Question: at which biaxial strain in the (001) plane does the density of SiGe5N8 (Pm) reach 5.01 g/cm³, within 0.01 g/cm³? Calculations with LDA in GPAW are used to answer it. The settings at which a run can be performed are 0, +0.5, +1 and +1.5 %, and no intermediate values are available.

The first run, at +1 %, gives 4.95 g/cm³. +0.5 % is chosen next because the value so far is too low and stretching a crystal usually lowers its density. It gives 4.98 g/cm³. By a linear estimate through the last two points, the target lies at about 0.00 %. The next run uses 0 % and yields 5.01 g/cm³. The target is met at 0 %, with 5.01 g/cm³, after three runs.